Calculations with PBE in VASP 6.6.1 were used to find the pressure at which the mean nearest-neighbour distance of Zn3GaInO6 (R3m) came to 1.993 Å, to within 0.004 Å. Runs were available for 0, 5, 10 and 15 GPa, and only for these.

The run at 0 GPa came first and yielded 2.003 Å.

It is known that pressure usually brings the atoms closer together. With the value too high, 10 GPa was chosen next and gave 1.962 Å.

With the target between the values at 0 GPa and 10 GPa, the setting 5 GPa was chosen from between them. It gave 1.981 Å.

Neither 0 GPa nor 5 GPa gave a result within the tolerance, although the target of 1.993 Å lay between their results and no available setting lay between them. The closest result was 2.003 Å, for 0 GPa. A straight line between the two results reached the target at about 2.3 GPa.